**Adjusting share of Nb replaced by Ta to set the mean nearest-neighbour distance of Nb2AsP (Cm)**

For Nb2AsP (Cm), the share of Nb replaced by Ta giving a mean nearest-neighbour distance of 2.5631 Å, within 0.0008 Å, was sought. The runs used PET-MAD-S 1.6 in UPET 0.3.1. Runs were available for 0, 25, 50, 75 and 100 %, and only for these.

The run at 75 % came first and yielded 2.5527 Å. Too low so far. The direction could not be told from one run, so a run at 100 % was added, which gave 2.5505 Å.

The previous step led away from the target, so a run at 25 %, on the opposite side, followed, giving 2.5627 Å. The result lay within the tolerance of the target, so no further runs were made.